Search over biaxial strain in the (010) plane for a target strain normal to the plane in Zn4TeSe2S (Pm)

For Zn4TeSe2S (Pm), the goal is a strain normal to the plane of -0.5 % within 0.1 %, and the biaxial strain in the (010) plane that gives it is sought through PBEsol calculations in GPAW. The available settings were limited to -1.5, -0.75, +0.75 and +1.5 %.

Starting at -0.75 %, the calculation gives 0.6 %. So far the result is too high, and because a crystal that is stretched in a plane usually gets thinner across it, the search moves to +1.5 %. There the calculation gives -1.1 %.

Drawing a straight line through the last two results puts the target at about +0.71 %. Of the available settings, +0.75 % is nearest, and it gives -0.5 %. With this value inside the tolerance, the search stops after three runs.